Which of 12 crystals that contain rhenium has a formation energy of -0.39 eV/atom, to within 0.03 eV/atom? The formation energy is calculated with PBE+D3(BJ) in VASP 6.6.1, one candidate at a time. Values of mean nearest-neighbour distance for the candidates come from earlier calculations and are given below.

```
candidate          mean nearest-neighbour distance (Å)
NbReS4 (P-3m1)                                  2.4236
TaReS4 (P-6m2)                                  2.4253
Re2TeSe3 (P-3m1)                                2.5553
Re4Te3Se5 (P3m1)                                2.5646
Ti3ReSe3S5 (P3m1)                               2.4554
Re3WSe5S3 (Pm)                                  2.4516
ReMo2S6 (Cm)                                    2.3881
Re4Se5S3 (Cm)                                   2.4379
Re2Mo2Te5S3 (Pm)                                2.5210
ReWS4 (P-6m2)                                   2.4026
Re2W2SeS7 (P3m1)                                2.4099
Re2W2TeSe3S4 (Pm)                               2.4477
```

Among crystals that contain rhenium, a larger mean nearest-neighbour distance has mostly gone with a higher formation energy in earlier results. The search uses this as a guide, within crystals that contain rhenium.

Starting with NbReS4, the result is -0.78 eV/atom. Too low. The next candidate should have a larger mean nearest-neighbour distance, so Re2Mo2Te5S3 (2.5210 Å) is tried. It gives -0.32 eV/atom. Since the value is too high, Re3WSe5S3 is chosen for its smaller mean nearest-neighbour distance of 2.4516 Å. Its result is -0.37 eV/atom. This crystal is the one sought. The search is complete after three runs.